# Screening crystals of space group P-4m2 for a target volume per atom

Which of 9 crystals of space group P-4m2 has a volume per atom of 7.7 Å³, within 0.7 Å³? We calculated the volume per atom with PET-OMAD-S in UPET, one candidate at a time.

The known values of the mean atomic mass for the candidates are given in the following table.

```json
[
  {"candidate": "Li2MgZnAs2", "mean atomic mass (u)": 42.23},
  {"candidate": "Zr2HfNbO8", "mean atomic mass (u)": 48.49},
  {"candidate": "YInAs2N4", "mean atomic mass (u)": 51.20},
  {"candidate": "CdPbS2", "mean atomic mass (u)": 95.93},
  {"candidate": "Mg2TeS", "mean atomic mass (u)": 52.07},
  {"candidate": "SiC3", "mean atomic mass (u)": 16.03},
  {"candidate": "LuMgAlC2", "mean atomic mass (u)": 50.06},
  {"candidate": "Be4Te3Se", "mean atomic mass (u)": 62.23},
  {"candidate": "Be2TeS", "mean atomic mass (u)": 44.42}
]
```

Earlier results establish a tendency within crystals of space group P-4m2: those with a higher mean atomic mass mostly have a larger volume per atom. The candidates were chosen with this in mind.

For Be4Te3Se, the first candidate, the calculation yields 20.8 Å³.

Since the result is too high, SiC3, whose mean atomic mass is lower at 16.03 u, was calculated next, giving 7.9 Å³.

With the tolerance met, this crystal is identified as the one sought.